We look for the biaxial strain in the (0001) plane at which Al3GaO6 (R3) has a minimum direct gap of 4.5 eV, within 0.1 eV, using PBEsol in GPAW. All calculations start from structures relaxed with PBE. Keep in mind that runs can be done only at -2.4, -1.2, 0, +1.2 and +2.4 %.

The search begins with a run at -1.2 %, which gives 4.7 eV. This is too high, and one run does not tell us which way to go. A second run at 0 % gives 4.5 eV. This is within the tolerance, so the search ends here.